## Finding the strain along [100] under uniaxial stress that gives BN (Fmm2) a target transverse strain

For BN (Fmm2) we ask which strain along [100] under uniaxial stress gives a transverse strain of -0.51 % within 0.05 %. The answer comes from a series of GFN1-xTB calculations carried out in tblite 0.8.0. We can only run the calculation at the following settings: -2.4, -1.2, +1.2 and +2.4 %.

The starting run at -1.2 % comes out at 0.26 %. So far the result is too high. We know that a crystal that is stretched in one direction usually shrinks across it, and this tells us which side to move to. The next setting is +2.4 %, and it gives -0.51 %. This matches the target of -0.51 % within the tolerance, so the search stops after two runs.